## Selecting one of the crystals that contain gallium by its Debye temperature

The Debye temperature of 12 crystals that contain gallium is not yet known. One with 291.9 K, within 10.0 K, is wanted. They are calculated one at a time with PET-OMAD-S in UPET.

The mean atomic mass of each candidate is already known:

```
candidate       structure  mean atomic mass (u)
Ga4C3                R-3m                    45
Ti4Al3Ga             Cmmm                    43
GaAs          zinc blende                    72
Al2GaN3              P3m1                    28
Ga4SbAs3            P-43m                    78
Ga3InB2Sb6           P3m1                    90
Ga4SbAs2P            Pmm2                    73
Y2Ga3InN6            P31m                    49
AlGa4As2P3             Cm                    55
Al2GaInB2Sb6           C2                    83
GaAg2BSeS3             P1                    59
Ga3In3As2N4          P3m1                    63
```

For crystals that contain gallium, earlier results link mean atomic mass and Debye temperature. A higher mean atomic mass usually comes with a lower Debye temperature. The next candidate is chosen on this basis.

The search starts with Al2GaInB2Sb6. The result is 260.9 K. Since this falls short of the target, the search moves to a lower mean atomic mass. Ga4SbAs3 has 78 u and gives 294.7 K. Its value meets the target of 291.9 K. This is the crystal that was looked for.